We calculate the work function of TaNb2N3 (Amm2) with PBE in the unnamed plane-wave code at several values of the thickness of a film with (010) faces, and stop when it reaches 3.934 eV within 0.010 eV. At present the workflow accepts just the settings 4.4, 5.9, 7.4 and 8.9 Å.

We begin with a run at 7.4 Å, which gives 4.183 eV.
Since the value is too high and one point gives no direction, we make a second run at 5.9 Å. It yields 4.138 eV.
Still short of the target, we push further to 4.4 Å, which gives 3.935 eV.
This is within the tolerance, so the search ends.